Calculations with PBEsol in VASP serve to locate the strain along [100] under uniaxial stress at which Ti3Ta2Al11 (P4mm) reaches a volume per atom of 15.79 Å³, within 0.01 Å³. Only the settings 0, +1.2, +2.4 and +3.6 % were available for the runs.

At +3.6 %, the first run yields 15.88 Å³. With the value too high, the choice of the next setting follows from the fact that stretching a crystal usually gives it more volume. It is +2.4 %, with a result of 15.79 Å³. Here the target of 15.79 Å³ is met within the tolerance, after two runs in total.